### Searching crystals that contain yttrium for a wanted Debye temperature

Here is the question. Which of these 10 crystals that contain yttrium has a Debye temperature of 290.63 K, within 9.00 K? We calculate the Debye temperature one candidate at a time, with PBE in the unnamed code. We start from what earlier calculations give us. That is the volume per atom of every candidate, listed below.

| candidate | structure | volume per atom (Å³) |
|---|---|---|
| YIn2N3 | P-3m1 | 13.598 |
| YAlInN3 | P-3m1 | 12.091 |
| Y2GeSnO7 | Cm | 15.340 |
| YCoO3 | cubic perovskite | 10.412 |
| YSc2InN4 | R3m | 12.671 |
| YHO2 | Pmn2_1 | 11.777 |
| YCd4AsO4 | P4/mmm | 17.396 |
| YAlGaN3 | Cm | 13.090 |
| YGaIn2O6 | R3 | 12.701 |
| Y2NiPtSb2 | P-4m2 | 22.884 |

For crystals that contain yttrium, a larger volume per atom mostly goes with a lower Debye temperature. That is what earlier results show. So it guides which candidate we pick.

1. The first candidate is YGaIn2O6. Its Debye temperature comes out at 432.37 K.
2. The value is above the target. Next comes a crystal with a larger volume per atom: YCd4AsO4, at 17.396 Å³. Its result is 287.92 K.

This is close enough to 290.63 K. So this crystal is the one we wanted.